The density of 12 crystals that contain nickel is calculated one by one with PBEsol in VASP 6.6.1 until one comes to 4.77 g/cm³ within 0.10 g/cm³. For every candidate the mean atomic mass is available beforehand:

```
candidate            mean atomic mass (u)
Fe2CoNi4Pd (P4/mmm)                 63.98
Ni2AgSn (Pmm2)                      85.99
MnCo2Ni (P4/mmm)                    57.87
AlNi2 (P-3m1)                       48.12
ZrNiGe (P6_3mc)                     74.18
NiPtIr2Si4 (Pm)                     93.82
LaNiAsO (P4/nmm)                    72.13
CoNiSi2 (Pmm2)                      43.45
TiNi2RuSi8 (Cmmm)                   40.92
Fe2Ni2Ru (I4mm)                     66.03
Ni3Pt2Si3Ge2 (P3m1)                 79.58
Co2Ni2Cu (Immm)                     59.76
```

Among crystals that contain nickel, a higher mean atomic mass has mostly gone with a higher density in earlier results. The choice of the next candidate relies on this, within crystals that contain nickel only.

Starting with NiPtIr2Si4, the calculated density is 11.28 g/cm³. Too high: the search moves to a lower mean atomic mass, choosing TiNi2RuSi8 (40.92 u). The result is 4.83 g/cm³. This crystal is the one sought, and the search ends after two runs.